At what biaxial strain in the (001) plane does the band gap of BAs (zinc blende) come to 1.037 eV, within a tolerance of 0.020 eV? This is settled by calculations at the GFN1-xTB level in tblite 0.8.0. Calculations are, however, available only at 0, +0.75, +1.5 and +2.25 %, so the answer must be drawn from these settings alone.

The first run, at +0.75 %, gives 1.142 eV.

This is too high, and a single run does not show in which direction to proceed, so a second run is made at +1.5 %. It gives 1.038 eV. As this is within the tolerance of the target, the search is complete, having required two runs in all.